## Finding the right volume per atom among crystals of two elements

We look for a crystal with a volume per atom of 17.1 Å³, within 0.2 Å³, among 9 crystals of two elements, calculating one candidate after another with HISS+SOC in the unnamed code. Each candidate comes with a known mean atomic mass, listed here:

| candidate | structure | mean atomic mass (u) |
|---|---|---|
| TiMo7 | P4/mmm | 90 |
| CdF2 | fluorite | 50 |
| V3Mo | P4/mmm | 62 |
| CdO | wurtzite | 64 |
| AuBi | NiAs type | 203 |
| Ta3Pt | Pm-3n | 184 |
| V3W | P4/mmm | 84 |
| BeO | rock salt | 13 |
| NbV3 | P4/mmm | 61 |

Previous results for crystals of two elements suggest a useful rule: where the mean atomic mass is higher, the volume per atom is mostly larger too. The search makes use of this.

The first candidate is V3W, with a volume per atom of 13.7 Å³.

The result falls short, pointing to a crystal with a higher mean atomic mass. We take TiMo7, at 90 u, and obtain 15.3 Å³.

The last result is too low. Going to a higher mean atomic mass means Ta3Pt, with 184 u, and its result is 17.1 Å³.

This crystal is the one the search set out to find.